# Screening crystals that contain tantalum by density of states near the Fermi level

Which of 11 crystals that contain tantalum has a density of states near the Fermi level of 0.962 states/eV per atom, within 0.020 states/eV per atom? To find out, I calculated the density of states near the Fermi level of the candidates one at a time with SCAN in VASP. The crystal structures had been relaxed beforehand with r2SCAN. The table below lists the mean atomic mass of each candidate, which was known beforehand:

| candidate | mean atomic mass (u) |
|---|---|
| Zr2TaAlW4 (P4/mmm) | 140.7 |
| HfTa2Nb2C5 (R3m) | 78.6 |
| Ta2NbMoC2 (P3m1) | 95.8 |
| Ta2AlCu (Pmmm) | 113.1 |
| TiTa2WSi4 (Pmm2) | 88.2 |
| TaNbN (P31m) | 96.0 |
| TaCo3Ru3W (P4mm) | 105.6 |
| Ta2WMoP4 (Pmm2) | 95.7 |
| Ta3Mo4 (C2/m) | 132.4 |
| Ta5WN3 (Cm) | 125.6 |
| ZrTa2MoC2 (P3m1) | 95.5 |

In earlier results for crystals that contain tantalum, the mean atomic masses and densities of states near the Fermi level mostly rise together, a higher mean atomic mass going with a higher density of states near the Fermi level. I used this when choosing among the candidates.

The search began with TaCo3Ru3W, which gave 0.725 states/eV per atom. That is too low, so I took a crystal with a higher mean atomic mass next: Ta3Mo4, with a mean atomic mass of 132.4 u. It gave 0.464 states/eV per atom. The value for Ta3Mo4 departed from the target rather than approaching it. The mean atomic mass therefore cannot be all that matters, but the search continued. As the value was too low, I moved to Zr2TaAlW4, whose mean atomic mass of 140.7 u is higher. It gave 0.966 states/eV per atom. This is the crystal sought. The search took three runs in total.